Calculations with PET-MAD-S 1.6 in UPET were used to find which of 12 crystals of two elements has a density of 3.1 g/cm³, within 0.5 g/cm³. We calculated one candidate at a time. The following table lists the mean atomic mass, which is known for every candidate.

```json
[
  {"candidate": "InN (wurtzite)", "mean atomic mass (u)": 64.41},
  {"candidate": "SiSn7 (Cm)", "mean atomic mass (u)": 107.38},
  {"candidate": "HfC (rock salt)", "mean atomic mass (u)": 95.25},
  {"candidate": "Ga2Ag (P4/mmm)", "mean atomic mass (u)": 82.44},
  {"candidate": "Ta2N (P-31m)", "mean atomic mass (u)": 125.30},
  {"candidate": "Ag3Sb (P-6m2)", "mean atomic mass (u)": 111.34},
  {"candidate": "AgCl (rock salt)", "mean atomic mass (u)": 71.66},
  {"candidate": "MgAl (P4/mmm)", "mean atomic mass (u)": 25.64},
  {"candidate": "Li3Sb (Fm-3m)", "mean atomic mass (u)": 35.65},
  {"candidate": "TaIr2 (P6_422)", "mean atomic mass (u)": 188.46},
  {"candidate": "La8Te (P-62m)", "mean atomic mass (u)": 137.65},
  {"candidate": "ZrV2 (cubic Laves)", "mean atomic mass (u)": 64.37}
]
```

In earlier results for crystals of two elements, crystals whose mean atomic mass is higher mostly have a higher density. We rely on this trend when selecting candidates. The first candidate was Ga2Ag, with a density of 7.6 g/cm³. The last result exceeded the target. We therefore moved to a lower mean atomic mass and calculated Li3Sb (35.65 u), obtaining 3.4 g/cm³. It is therefore the crystal that was looked for. The search required two runs.